To find the pressure for which the lattice parameter a of RuP2 (Pnnm) equals 5.0419 Å within 0.0030 Å, we run a series of SevenNet-l3i5 calculations in SevenNet 0.13.0. The choice is restricted to the settings 0, 4, 8 and 12 GPa, since runs are possible at these values only.

Our first run is at 0 GPa and gives 5.1021 Å. So far the value is too high. Since pressure usually shortens the lattice parameters, the next run moves to the side that this points to, with 8 GPa, and gives 5.0561 Å. A linear estimate through the two most recent results points to about 10.5 GPa. At 12 GPa, the nearest setting available, we get 5.0428 Å. This meets the tolerance, and the search ends here, having taken three runs in total.